Target: a volume per atom of 15.92 Å³, within 0.60 Å³. Candidates: 10 crystals that contain silicon. Each is calculated in turn with r2SCAN in VASP.

For every candidate the mean atomic mass is known in advance:

| candidate | structure | mean atomic mass (u) |
|---|---|---|
| TiSi | P4/nmm | 38 |
| Zr3Si3N8 | P31c | 34 |
| SiSnPb2Sb4 | I-4 | 131 |
| NiPtIr2Si4 | Pm | 94 |
| IrRuSiGe | P2_1 | 99 |
| Si3Sn6Pb | Cm | 100 |
| ZrSiGeSnO8 | Pmmm | 37 |
| W3MoSi7Ge | Pmm2 | 76 |
| Hf3Si3N8 | P-6 | 52 |
| Si5Ge3 | Cmm2 | 45 |

In earlier results for crystals that contain silicon, mean atomic mass and volume per atom mostly rise together. A candidate with a higher mean atomic mass is therefore expected to have a larger volume per atom. ZrSiGeSnO8 comes first. Its volume per atom is 10.69 Å³. That is too low, so the next candidate has a higher mean atomic mass: W3MoSi7Ge, at 76 u. It gives 13.62 Å³. By a straight line through the two latest results, the target lies near a mean atomic mass of 107 u. Si3Sn6Pb, at 100 u, is nearest and gives 30.63 Å³. A straight line through the last two results puts the target at a mean atomic mass of about 79 u. NiPtIr2Si4 comes nearest among those left, at 94 u, and gives 13.99 Å³. Too low. Next comes IrRuSiGe, with a higher mean atomic mass of 99 u. Result: 14.29 Å³. The search stops here. Judging by the results and the rule that guided the search, a crystal with 15.92 Å³ should have a mean atomic mass from 99 u to 100 u. No candidate still untried has a mean atomic mass in that window. The closest was IrRuSiGe, with 14.29 Å³.